**Locating a crystal with a specified band gap among crystals that contain lead**

Among 9 crystals that contain lead, we look for one whose band gap lies within 0.100 eV of 1.861 eV. The calculations use VASP at the r2SCANh level, one candidate at a time. These calculations start from structures that had already been relaxed with r2SCAN. For all candidates, the mean atomic mass is available in advance:

```
candidate   structure  mean atomic mass (u)
Au4GePb         I-4m2                 178.0
Au2Pb        I4_1/amd                 200.4
Ge2PbSe3         Immm                  98.2
Pb4Se3S         P-6m2                 137.2
CaZrHfPbO6        R3m                  61.3
HfTiPb2O6       Fm-3m                  73.7
Pb2SeS           R-3m                 131.4
Ge2PbS3          Immm                  74.8
Ge2PbTe3         Immm                 122.5
```

Earlier results for crystals that contain lead show that those with a higher mean atomic mass mostly have a smaller band gap, and this guides the choice of the next candidate.

1. The calculation for CaZrHfPbO6, the first candidate, yields a band gap of 4.924 eV.
2. Since the value is too high, Pb4Se3S is tried next because of its higher mean atomic mass of 137.2 u. Its result is 1.919 eV.

This is the crystal the search was looking for, so it ends here.